The task here is to find the biaxial strain in the (11-20) plane that brings the strain normal to the plane of ScGaO3 (P6_3/mmc) to −0.97 %, with a tolerance of 0.20 %. The answer comes from calculations with r2SCAN using the unnamed plane-wave code. Calculations are available only at the following settings: -2.4, -1.2, +1.2 and +2.4 %.

At −2.4 %, the first calculation gives 2.52 %. The value so far is too high. Since a crystal that is stretched in a plane usually gets thinner across it, the next setting should lie on the side this indicates, so we try +1.2 %. It gives −1.09 %.

The result lies within the tolerance, so no further runs are needed. Interpolated between the runs, the value would equal −0.97 % at about +1.08 %.